**Selecting a crystal from crystals of two elements by its mean nearest-neighbour distance**

The task is to find, among 16 crystals of two elements, one with a mean nearest-neighbour distance of 2.7248 Å to within 0.0500 Å. I run PET-OMAD-S+D3(BJ) in UPET for one candidate after another. For every candidate, the mean atomic mass is known in advance and given below.

<table>
<tr><th>candidate</th><th>mean atomic mass (u)</th></tr>
<tr><td>NbAs (I4_1md)</td><td>83.91</td></tr>
<tr><td>AlN (zinc blende)</td><td>20.49</td></tr>
<tr><td>BeO (P4_2/mnm)</td><td>12.51</td></tr>
<tr><td>Sb2Se3 (R-3m)</td><td>96.09</td></tr>
<tr><td>CdCl2 (fluorite)</td><td>61.10</td></tr>
<tr><td>BN (zinc blende)</td><td>12.41</td></tr>
<tr><td>GaN (rock salt)</td><td>41.87</td></tr>
<tr><td>As2Se3 (R-3m)</td><td>77.35</td></tr>
<tr><td>GaSb (zinc blende)</td><td>95.74</td></tr>
<tr><td>MgS (rock salt)</td><td>28.18</td></tr>
<tr><td>ZnO (rock salt)</td><td>40.69</td></tr>
<tr><td>CdSe (R3m)</td><td>95.69</td></tr>
<tr><td>AlP (zinc blende)</td><td>28.98</td></tr>
<tr><td>MgSe (NiAs type)</td><td>51.64</td></tr>
<tr><td>N2O (Pnma)</td><td>14.67</td></tr>
<tr><td>ZnTe (wurtzite)</td><td>96.49</td></tr>
</table>

Earlier results for crystals of two elements show that those with a higher mean atomic mass mostly have a larger mean nearest-neighbour distance. I use this to choose the next candidate. First I calculate AlP and get 2.3493 Å. Since this falls short, the next candidate should have a higher mean atomic mass. I choose CdCl2, at 61.10 u, and get 2.7707 Å. This is the crystal I was looking for, so the search ends here.